Among 15 crystals with the antifluorite structure, one with a density within 0.3 g/cm³ of 3.1 g/cm³ is sought. Calculations with SCAN in GPAW 26.7.0 are run for one candidate at a time. Below, each candidate is shown with its mean atomic mass, which is available in advance.

| candidate | mean atomic mass (u) |
|---|---|
| In2Au | 142 |
| Al2Ru | 52 |
| Li2Se | 31 |
| Li2S | 15 |
| Cd2Pt | 140 |
| Al2Ir | 82 |
| Al2Pt | 83 |
| Ga2Au | 112 |
| Rb2Se | 83 |
| Li2O | 10 |
| Ca2Si | 36 |
| Al2Co | 38 |
| Al2Au | 84 |
| Mg2Pt | 81 |
| Mg2Si | 26 |

Earlier results for crystals with the antifluorite structure show that those with a higher mean atomic mass mostly have a higher density. This guides the choice of candidates.

The search begins with Al2Ir, which gives 8.3 g/cm³. Since the value is above the target, a candidate with a lower mean atomic mass is chosen: Li2S, at 15 u. Its result is 1.6 g/cm³. Following a straight line through the previous two results, a mean atomic mass of about 30 u should hit the target. The candidate nearest to that is Li2Se (31 u), giving 2.9 g/cm³. This is the crystal that was looked for, so the search ends here.